**Data on Nb5Si3 (P6_3/mcm): change in volume per atom versus pressure**

The aim here is to find the pressure at which the change in volume per atom of Nb5Si3 (P6_3/mcm) reaches -3.902 % within 0.100 %, using PBE calculations in GPAW. Runs are available at 2, 4, 6 and 8 GPa and at no other settings, which means the setting in question can only be one of these.

A first calculation at 2 GPa yields -1.046 %. The first run sat at one end of the available settings, and its value came out too high. That left settings on one side only, so the search moved to 4 GPa, which gave -2.036 %. A straight line through the last two runs reaches the target at about 7.8 GPa, so the nearest available setting, 8 GPa, is taken next and gives -3.874 %. With -3.874 % at 8 GPa, the target of -3.902 % is met, after three runs in total.

The following table gathers these runs, ordered as they were performed.

| pressure (GPa) | change in volume (%) |
|---|---|
| 2 | -1.046 |
| 4 | -2.036 |
| 8 | -3.874 |